Which of the crystals that contain tellurium has the wanted longitudinal speed of sound

Task: among 11 crystals that contain tellurium, find one with a longitudinal speed of sound of 4.28 km/s, within 0.04 km/s. Each candidate is calculated in turn with LDA in CP2K. Each candidate has a known volume per atom from earlier calculations. See the table.

\begin{tabular}{lrr}
\hline
candidate & structure & volume per atom (Å³) \\
\hline
HgCdTe2 & P3m1 & 33.77 \\
As4Te4SeS & P2/m & 25.04 \\
SnPb3Te3Se & P4/mmm & 30.42 \\
Hg4TeS3 & I-42m & 26.79 \\
Cd2TeS & R-3m & 22.97 \\
ZnGeTe2 & R-3m & 23.73 \\
RbKTe & half-Heusler & 45.08 \\
ZnCdTeSe & P3m1 & 27.42 \\
Ag2HgSiTe4 & I-42m & 30.18 \\
NiTe2 & Pa-3 & 20.90 \\
Cd2Sn2TeSe3 & P4/mmm & 24.87 \\
\hline
\end{tabular}

The rule for crystals that contain tellurium is simple. A larger volume per atom mostly comes with a lower longitudinal speed of sound. So volume per atom guides the search.

The calculation for ZnGeTe2 comes first. It gives a longitudinal speed of sound of 3.84 km/s.

That is too low. So a crystal with a smaller volume per atom is next: NiTe2, with 20.90 Å³. It gives 4.27 km/s.

So this is the crystal we wanted. It meets 4.28 km/s.